At what share of Se replaced by Te does the lattice parameter c of Hf2Sn2Se5S3 (Pm) reach 13.0536 Å, to within 0.0100 Å? We answer this with calculations using r2SCAN+D3(BJ) in VASP. Calculations can only be run at the following settings: 0, 20, 60, 80 and 100 %.

Starting at 0 %, we obtain 12.2605 Å.
At the extreme setting the value is too low. With no setting further out to try, the search has to continue on the opposite side, and 20 % is the next candidate. Its result is 12.5192 Å.
A linear estimate from the last two runs puts the target at about 61 %. The nearest setting we can use is 60 %, giving 13.0512 Å.
As this falls within the tolerance, we stop the search, having made three runs in total.